We are looking among 15 crystals that contain niobium for one with a maximum zone-centre phonon frequency without LO shift of 362.2 cm⁻¹, give or take 20.0 cm⁻¹. Each candidate is calculated separately with PET-OMat-S in UPET 0.3.1.

Earlier calculations give the volume per atom of each candidate. The table below lists them.

| candidate | volume per atom (Å³) |
|---|---|
| NbVSi2 (R-3m) | 15.854 |
| Nb3W4 (Cm) | 16.959 |
| Nb2CoCu (Pm) | 14.667 |
| NbGaCu4O8 (I-4m2) | 12.129 |
| NbW3Si8 (C2/m) | 13.947 |
| Ta5NbC2N4 (Cm) | 11.760 |
| Ta2NbAl6 (C222) | 16.860 |
| TaNbMo2 (Cmmm) | 16.918 |
| Nb3V2CN4 (R-3m) | 10.224 |
| TaNb2AsP2 (Cm) | 16.632 |
| Ti2NbNiSi8 (Pmm2) | 14.183 |
| Cs3NbAl2B3 (P-62m) | 26.121 |
| Zr2Nb4C3 (P-3m1) | 15.177 |
| NbW2Mo (Pmmm) | 16.522 |
| TiTa2NbO8 (Cmmm) | 11.843 |

We can use what is known for crystals that contain niobium. In earlier results, those with a larger volume per atom mostly had a lower maximum zone-centre phonon frequency without LO shift, so that is how we pick.

For Zr2Nb4C3, the first candidate, the maximum zone-centre phonon frequency without LO shift is 584.8 cm⁻¹. Above the target, so a larger volume per atom is next: Nb3W4 with 16.959 Å³. Result: 236.4 cm⁻¹. A linear estimate through the last two points suggests a volume per atom near 16.316 Å³. NbW2Mo, with 16.522 Å³, is the nearest candidate left, and it gives 268.9 cm⁻¹. The result falls short, so we pick NbVSi2, whose volume per atom is smaller at 15.854 Å³. We get 369.6 cm⁻¹. That matches the target 362.2 cm⁻¹ within the tolerance, so this is the crystal we wanted.